# The pressure at which W2MoO9 (P4/mmm) reaches a given density

Let us ask at what pressure the density of W2MoO9 (P4/mmm) equals 6.426 g/cm³, allowing a tolerance of 0.009 g/cm³. The answer comes from calculations with LDA, made in SIESTA. For this question the available settings are 0, 2, 4 and 8 GPa, and the answer must be drawn from among them.

Starting at 0 GPa, we find 6.247 g/cm³. The value so far is too low. Since pressure raises the density, the next setting lies on the side that corrects this, and it is 2 GPa. It gives 6.293 g/cm³. Drawing a straight line through the last two results, we expect the target at about 7.8 GPa. The closest setting we can use is 8 GPa. It gives 6.429 g/cm³. This lies within the tolerance of the target, so the search ends after three runs.